**Adjusting biaxial strain in the (001) plane to reach a chosen in-plane stress in SiSn3C4 (P-43m)**

At which biaxial strain in the (001) plane does the in-plane stress of SiSn3C4 (P-43m) come to -3.085 GPa, within 0.600 GPa? Calculations with PBE, run in VASP, are used to settle this. The available settings are -2.4, -1.2, +1.2 and +2.4 %, and runs at any other setting are not possible.

A first calculation at -2.4 % yields -6.492 GPa. The value obtained so far is too low. Because more stretching needs more tensile stress, the search moves to -1.2 %, which gives -3.105 GPa. This result lies within the tolerance around the target of -3.085 GPa, so the search stops here after two runs.